### Adjusting share of Al replaced by Ga to reach a specified density in AlP (zinc blende)

The aim is to find the share of Al replaced by Ga at which AlP (zinc blende) has a density of 2.34 g/cm³, within 0.09 g/cm³. Each run is an rSCAN calculation in GPAW 26.7.0. The available settings are 0, 25, 50, 75 and 100 %, and runs at any other setting are not possible.

A first calculation at 75 % yields 3.64 g/cm³. Since one run cannot show the direction, and the value is above the target, the next run is at 25 %. It yields 2.78 g/cm³. Moving further the same way, to 0 %, gives 2.35 g/cm³. This matches the target within tolerance. Three runs in total.

For reference, the runs described so far, in the order they were made:

```
share replaced (%)	density (g/cm³)
75	3.64
25	2.78
0	2.35
```